The goal is a band gap of 2.766 eV, within 0.200 eV, among 11 crystals that contain nitrogen. The candidates are calculated one by one with r2SCAN in Quantum ESPRESSO 7.5. The geometries were taken from an earlier relaxation with rev-vdW-DF2. The following table lists the mean atomic mass of all candidates, which is already available.

```
candidate         mean atomic mass (u)
AlN (P6_3/mmc)                   20.49
B2PN (P-3m1)                     16.65
BN (zinc blende)                 12.41
AlBN2 (P3m1)                     16.45
Al2PN (P-3m1)                    24.74
ScB2N3 (Fmm2)                    18.10
NiBPN (P-6m2)                    28.62
BN (P-6m2)                       12.41
BN (NiAs type)                   12.41
AlN (P-6m2)                      20.49
Al3B5N8 (Imm2)                   15.44
```

Since earlier results for crystals that contain nitrogen show that those with a higher mean atomic mass mostly have a smaller band gap, we let the mean atomic mass guide which candidate comes next.

For NiBPN, the first candidate, the calculation yields 0.000 eV. Below target. The next choice is AlN (P6_3/mmc), with a lower mean atomic mass of 20.49 u. Its result is 2.226 eV. Drawing a straight line through the two latest results suggests a mean atomic mass of roughly 18.52 u. The closest remaining crystal is ScB2N3, at 18.10 u, which yields 1.085 eV. The value for ScB2N3 moved against the expected direction, so the mean atomic mass is not all that counts here. We proceed with the remaining candidates. Because the result is too low, we choose BN (zinc blende) next, whose mean atomic mass of 12.41 u is lower. Its value is 4.978 eV. Fitting a straight line through the two most recent results gives a mean atomic mass of about 15.64 u, and the nearest remaining candidate, Al3B5N8 at 15.44 u, yields 2.811 eV. This crystal meets the tolerance, and the search closes after five runs.